We seek the biaxial strain in the (111) plane for which the isotopically pure lattice thermal conductivity at 300 K of LiZnN (half-Heusler) equals 14.0 W/(m K) within 0.5 W/(m K). The calculations are done with PET-OMAD-S+D3(BJ) using UPET 0.3.1. Only the settings -1.5, 0, +1.5 and +3 % were available for the runs.

A first calculation at 0 % returns 23.0 W/(m K). This is too high. One run does not show which direction to go, so a second run is made at -1.5 %. It gives 24.3 W/(m K). Reversing direction, we run at +1.5 %. It returns 18.2 W/(m K). A straight line through the last two runs reaches the target at about +3.6 %. The nearest available setting is +3 %. It gives 14.2 W/(m K). This value meets the target of 14.0 W/(m K) within the tolerance. The search is complete.